We searched for the share of Al replaced by Ga that brings the maximum zone-centre vibration frequency of LiAlO2 (R3m) to 740 cm⁻¹ within 7 cm⁻¹, calculating each setting with PBEsol in the unnamed code. Calculations are available only at 0, 33.3, 66.7 and 100 %, so the answer is limited to these settings.

A first calculation at 66.7 % yields 855 cm⁻¹.

As the result is too high and the direction is not yet known, a second run at 100 % followed, giving 739 cm⁻¹.

The result falls within the tolerance, so no further runs are needed. In total the search took two runs.

By interpolation between the runs, 740 cm⁻¹ itself corresponds to about 99.7 %.